# Setting the density of Mg2ScGa3O8 (Cm) by variation of biaxial strain in the (001) plane

At which biaxial strain in the (001) plane does the density of Mg2ScGa3O8 (Cm) reach 4.58 g/cm³, within 0.01 g/cm³? This is determined by calculations with MACE-MPA-0+D3(BJ) in MACE 0.3.16. The available settings are limited to -1.5, -0.75, 0, +0.75 and +1.5 %.

A first run at -1.5 % gives 4.68 g/cm³. The value so far is too high. Since stretching a crystal usually lowers its density, the next setting was taken on the side this indicates: -0.75 %, which gave 4.65 g/cm³. A straight line through the last two runs reaches the target at about +1.00 %. The nearest available setting, +0.75 %, gives 4.59 g/cm³. This falls within the tolerance, so no further settings were tried.